**Progress report: searching crystals that contain zirconium for a given formation energy**

The question is which of 11 crystals that contain zirconium has a formation energy of -1.64 eV/atom, within 0.10 eV/atom. I answer it by calculating the candidates one after another with PBEsol in Quantum ESPRESSO 7.5. The following table lists the known mean atomic mass for each candidate.

```
candidate   structure  mean atomic mass (u)
Zr3Hf3O2         P321                 105.1
Zr2TaC2N         P3m1                  66.9
Zr2CS        P6_3/mmc                  56.6
ZrNbSi           P3m1                  70.7
ZrZnSeO2       P4/mmm                  53.5
Zr8C3N5          C2/m                  52.2
Zr4TaC5        I4/mmm                  60.6
Zr2ZnCuSi4      P-4m2                  53.0
CaZrO2F2          R3m                  33.5
ZrHf2NbO8         R3m                  55.8
Zr10Pb7         P-31m                 139.0
```

Among crystals that contain zirconium, earlier results show that a higher mean atomic mass mostly goes with a higher formation energy. I let this guide which candidate to try. First I calculated Zr2CS, and the formation energy is -1.50 eV/atom. Since the result is too high, I moved to Zr8C3N5, whose mean atomic mass is lower at 52.2 u. The result is -1.62 eV/atom. This meets the target: Zr8C3N5 gives -1.62 eV/atom, after two runs in total.